### Crystals that contain indium: selection by band gap

The 11 crystals that contain indium considered here are calculated one at a time with WC in GPAW 26.7.0, until one gives a band gap of 1.1 eV within 0.1 eV. Structural relaxation had been carried out earlier with r2SCAN. The known mean atomic masses of the candidates are as follows.

| candidate | structure | mean atomic mass (u) |
|---|---|---|
| Ga5InP6 | P3m1 | 54.11 |
| Ga2InBi2P | I-4m2 | 117.20 |
| GaInO3 | C2/m | 46.51 |
| In4SiO8 | C2/m | 47.34 |
| Al3InP4 | Amm2 | 39.96 |
| InBP2 | P-4m2 | 46.89 |
| GaIn4Sb3As2 | Cm | 104.41 |
| NaIn2AgSe4 | I-4 | 84.55 |
| In4SbP3 | P-43m | 84.25 |
| AlGaIn2O6 | P-6m2 | 42.23 |
| In4As3P | Pmm2 | 89.38 |

In earlier results for crystals that contain indium, those with a higher mean atomic mass have mostly shown a smaller band gap. The search makes use of this.

1. Starting with Al3InP4, one obtains 1.3 eV.
2. The result exceeds the target. The next candidate is therefore In4SiO8, whose mean atomic mass is higher at 47.34 u, and it yields 1.2 eV.

The result falls within the tolerance of the target, so this is the crystal being sought.